# Finding the biaxial strain in the (0001) plane at which Mn5Si3 (P6_3/mcm) reaches a given strain normal to the plane

Our task is to locate the biaxial strain in the (0001) plane that brings the strain normal to the plane of Mn5Si3 (P6_3/mcm) to -1.7 %, within 0.2 %, by means of r2SCAN calculations in VASP 6.6.1. The admissible settings for a run are -3, -1.5, +1.5 and +3 %. No other values can be treated.

We begin at -3 %, which yields 2.3 %. Because a crystal that is stretched in a plane usually gets thinner across it, a result that is too high tells us on which side of the current setting to look. The next run uses +1.5 % and yields -0.8 %. From a linear estimate based on the last two runs, the target should be reached at about +2.8 %. The run at +3 %, the nearest possible setting, gives -1.6 %. This agrees with the target within the tolerance, and the search concludes.